**The density of Cu3Rh (Cmme) as a function of pressure**

The question addressed is which pressure brings the density of Cu3Rh (Cmme) to 10.287 g/cm³, within 0.020 g/cm³. Answers are obtained from PBEsol calculations carried out in VASP. Within this study, a crystal can be evaluated at 0, 2, 4 and 6 GPa only.

A first calculation is made at 4 GPa and returns 10.179 g/cm³. The result up to this point is too low. Given that pressure raises the density, the setting 6 GPa is examined next. It gives 10.278 g/cm³. This agrees with the target of 10.287 g/cm³ within the tolerance, and the search ends after two runs.